# Finding the biaxial strain in the (001) plane that gives Si5Sn (Imm2) a target volume per atom

The task is to find the biaxial strain in the (001) plane at which Si5Sn (Imm2) has a volume per atom of 21.27 Å³, to within 0.04 Å³. The calculations use PBEsol in VASP 6.6.1. We can only run the calculation at the following settings: -3, -2, -1 and 0 %.

We begin with -1 %, which gives 21.81 Å³.
At this point the value is too high. Recall that stretching a crystal usually gives it more volume. Following this, we move to -2 %, which gives 21.55 Å³.
The linear estimate from the two latest results is about -3.1 %. The closest setting to that is -3 %, which gives 21.29 Å³.
This matches the target of 21.27 Å³ within the tolerance, so the search stops after three runs.